Here, 12 crystals of space group Pmm2 are candidates, and the task is to find one whose density is 3.0 g/cm³, within 0.2 g/cm³. Density is calculated for each in turn with rev-vdW-DF2 in VASP.

Each candidate's mean atomic mass is known beforehand and shown in the table below.

```
candidate,mean atomic mass (u)
W3MoTe6Se2,130.9
NbW3Se8,106.3
Pb4TeSeS2,137.4
TiSiS2,35.0
TiTaSn2O6,56.2
TaPb2SbO6,81.3
NiBiSO2,66.3
TiSi3C4,22.5
Mo3SnTe8,118.9
NbReMo2S8,60.6
SiSnPbC,91.5
NiSnCl2O2,46.7
```

Earlier results for crystals of space group Pmm2 show that those with a higher mean atomic mass mostly have a higher density, and this guides the choice.

1. For the first candidate, SiSnPbC, the result is 6.7 g/cm³.
2. TiSi3C4 follows, as its mean atomic mass of 22.5 u is lower and the last result was too high. The result is 3.0 g/cm³.

Here the result falls within the tolerance, identifying this crystal as the one looked for.